The following runs, performed with r2SCAN in VASP, seek the biaxial strain in the (0001) plane that brings the minimum direct gap of AlCuO2 (R-3m) to 2.850 eV, with a tolerance of 0.005 eV. Calculations are available only at the following settings: -1.6, -0.8, 0, +0.8 and +1.6 %.

The initial setting is 0 %, and the corresponding result is 2.898 eV.

This is above the target. Since a single run does not show which direction to take, a second run is made at -0.8 %. It gives 2.873 eV.

A linear estimate based on the last two results places the target near -1.54 %. The closest setting that can be used is -1.6 %, and it yields 2.850 eV.

With this result inside the tolerance, the search is complete after three runs.